To find the strain along [001] under uniaxial stress that gives RuO2 (rutile) a transverse strain of −0.185 % (within 0.040 %), I ran SIESTA 5.4.2 with WC at several settings. We can only run it at -1, -0.5, +0.5 and +1 %.

I began with a run at −1 %. It came out at 0.385 %. The value so far is too high. We know that a crystal that is stretched in one direction usually shrinks across it. So I tried −0.5 % next. It gives 0.191 %. A linear estimate from the last two runs puts the target near +0.47 %. I used +0.5 %, the closest setting available. The result was −0.182 %. This lies within the tolerance of the target. The search took three runs.